Target for this search: a volume per atom of 14.587 Å³ for Co2CuS4 (spinel), within 0.060 Å³, set by choosing the pressure. The runs are done with CHGNet 0.3.0 in the chgnet package. The available settings are 0, 2.5, 5 and 10 GPa, and runs at settings in between are not possible.

The first run, at 0 GPa, gives 15.281 Å³. Our value at this stage is too high, and pressure lowers the volume per atom. The next setting is therefore 5 GPa, with a result of 14.581 Å³. Here the result falls within the tolerance around the target 14.587 Å³, and the search ends.